Tuning LiNbO3 (R-3) to a target electron affinity by way of the thickness of a film with (0001) faces

The question is at which thickness of a film with (0001) faces the electron affinity of LiNbO3 (R-3) comes to 2.748 eV, within 0.004 eV. It is settled by PBEsol calculations run in VASP. Possible settings: 4.7, 9.4, 14.2 and 18.9 Å only.

Starting at 9.4 Å: 2.714 eV. That is too low, and one run does not show which way to go, so a second run is made at 18.9 Å. It gives 2.756 eV. Target bracketed by 9.4 Å and 18.9 Å. Next run at 14.2 Å, between them: 2.746 eV. Close enough to 2.748 eV, and the search stops here.